Looking through films with (110) faces for the right electron affinity

The question was which of 13 films with (110) faces has an electron affinity of 3.09 eV, within 0.10 eV. I calculated the electron affinity one candidate at a time with PBEsol in GPAW 26.7.0. Here is the mean nearest-neighbour distance for each candidate, taken from earlier calculations:

| candidate | crystal structure | film | mean nearest-neighbour distance (Å) |
|---|---|---|---|
| Pb2TeS(110) | P4/mmm | 12.6 Å | 2.88 |
| Zn2CdS3(110) | Cmc2_1 | 5.8 Å | 2.30 |
| CdTe(110) | zinc blende | 18.4 Å | 2.78 |
| Li3ICl2(110) | I4/mmm | 13.7 Å | 2.52 |
| AgGaS2(110) | I-42d | 12.0 Å | 2.32 |
| ZnGeP2(110) | I-42d | 3.8 Å | 2.26 |
| SnS2(110) | I-42d | 7.8 Å | 2.34 |
| GaCuSe2(110) | I-42d | 4.0 Å | 2.35 |
| CsKSe(110) | half-Heusler | 8.5 Å | 3.36 |
| RbBr(110) | rock salt | 7.3 Å | 3.37 |
| BaCaTe2(110) | – | 10 Å, Ca at the surface | 3.18 |
| Cd2SeS(110) | – | 9 Å, S at the surface | 2.51 |
| SnSeS(110) | Imma | 5.3 Å | 2.52 |

For films with (110) faces, previous results suggest that the mean nearest-neighbour distance and the electron affinity mostly move in opposite directions. Candidates with a larger mean nearest-neighbour distance should therefore have a smaller electron affinity, and I chose on that basis.

First up was CdTe(110), with a result of 4.14 eV. Since the result was too high, I moved to a crystal with a larger mean nearest-neighbour distance, BaCaTe2(110) (3.18 Å), and got 3.14 eV. That puts it within the tolerance, so I stopped the search with this crystal.